# Finding the pressure that gives GaSe (P6_3/mmc) the wanted mean nearest-neighbour distance

Using LDA in GPAW 26.7.0, I vary the pressure until the mean nearest-neighbour distance of GaSe (P6_3/mmc) is 2.421 Å to within 0.001 Å. Runs are possible at 0, 0.5, 1 and 1.5 GPa and at no other setting.

First setting tried: 0 GPa. Result: 2.430 Å.

Result is too high. From physics, pressure usually brings the atoms closer together. Next I ran 0.5 GPa, and it gave 2.426 Å.

By a straight line through the last two results, the target lies at about 1.13 GPa. I ran the nearest setting, 1 GPa, and got 2.421 Å.

Close enough to 2.421 Å. Search done.